# Finding the pressure that gives In2B3N5 (Fmm2) a target minimum direct gap

At which pressure does the minimum direct gap of In2B3N5 (Fmm2) reach 2.40 eV, within 0.01 eV? I answer this with rev-vdW-DF2 calculations in VASP. My calculations cover 0, 0.5, 1 and 1.5 GPa and nothing else.

Starting at 0 GPa, I get 2.52 eV. At the extreme setting used first, the computed value is too high. The remaining settings lie on a single side, and 0.5 GPa is taken next. It gives 2.47 eV. From a straight line through the last two points, the target should lie at about 1.20 GPa. The closest setting I can use is 1 GPa, and it gives 2.43 eV. A linear estimate gives about 1.38 GPa. The nearest setting to that is 1.5 GPa, where the result is 2.40 eV. This result is within the tolerance, which ends the search after four runs.

The following table gives every run from the steps above, listed in the order I ran them.

```
pressure (GPa)	minimum direct gap (eV)
0	2.52
0.5	2.47
1	2.43
1.5	2.40
```